Which of 8 crystals of three elements has a density of 8.47 g/cm³, within 0.20 g/cm³, is determined by calculating the density for one candidate at a time with rMS-RPBEl in VASP. Known values of mean atomic mass for all candidates are given in the following table.

```
candidate         mean atomic mass (u)
Bi2TeO2 (I4/mmm)                 115.5
Cu3AsS4 (P-43m)                   49.2
MgCdS2 (P3m1)                     50.2
CdPbSe2 (P4/mmm)                 119.4
GaIrO4 (I4_1md)                   54.3
FeNiPt2 (P4/mmm)                 126.2
GaAgO2 (R-3m)                     52.4
HgGeH6 (Fm-3m)                    34.9
```

The choice is guided by earlier results for crystals of three elements, in which a higher mean atomic mass mostly came with a higher density.

The search starts with FeNiPt2, which gives 15.69 g/cm³. With the result too high, GaIrO4 is calculated next, as its mean atomic mass of 54.3 u is lower. The value obtained is 8.54 g/cm³. This is the crystal that was looked for. The search is concluded after two runs.